Using UPET 0.3.1 and PET-OMat-S, the surface energy of 12 films that contain tin is calculated one candidate at a time until a value of 0.404 J/m² within 0.040 J/m² is found. Earlier calculations give the mean nearest-neighbour distance of every candidate, as listed in the following table.

```
candidate          crystal structure    film  mean nearest-neighbour distance (Å)
Na4SnS4(001)                 P-42_1c   3.5 Å                                 2.59
BeAg2SnSe4(100)                  I-4   5.9 Å                                 2.39
PtSn4(001)                      Ccce   6.5 Å                                 2.67
Cs2SnI4Br2(101)               I4/mmm  20.5 Å                                 3.04
CoCuSn4(101)                  P4/mmm   3.6 Å                                 2.66
Ni3Sn2Sb2(001)                  C2/m  10.4 Å                                 2.54
SnSe(001)                  rock salt  12.0 Å                                 2.77
Fe3Sn(0001)                 P6_3/mmc   6.4 Å                                 2.54
GeSn2Te2Se(11-20)               P3m1   4.3 Å                                 2.80
Si3Ge4SnPbC(010)                  Cm   7.8 Å                                 2.28
CuAgAuSn(11-20)                 P3m1   6.3 Å                                 2.62
Si3GeSnC3(11-20)                P3m1   8.5 Å                                 1.96
```

Among films that contain tin, a larger mean nearest-neighbour distance has mostly gone with a lower surface energy in earlier results. The choice of candidate is guided by this. For Si3Ge4SnPbC(010), the first candidate, a surface energy of 0.508 J/m² is obtained. As the last value lies above the target, BeAg2SnSe4(100), with a larger mean nearest-neighbour distance of 2.39 Å, follows. It yields 0.429 J/m². The target of 0.404 J/m² is met, so this is the crystal that was looked for.